This section determines the strain along [0001] under uniaxial stress that gives Zn2TeSe (R3m) a band gap of 0.410 eV, within 0.008 eV, from PBEsol calculations in VASP. The available settings are limited to -2, -1, 0, +1 and +2 %.

The search begins at 0 %, which gives 0.505 eV.

Since one run alone does not reveal the direction and the value is too high, we try +1 % next and obtain 0.462 eV.

A straight line through the last two runs reaches the target at about +2.2 %. The nearest available setting is +2 %, which gives 0.414 eV.

This lies within the tolerance of the target, and the search ends here.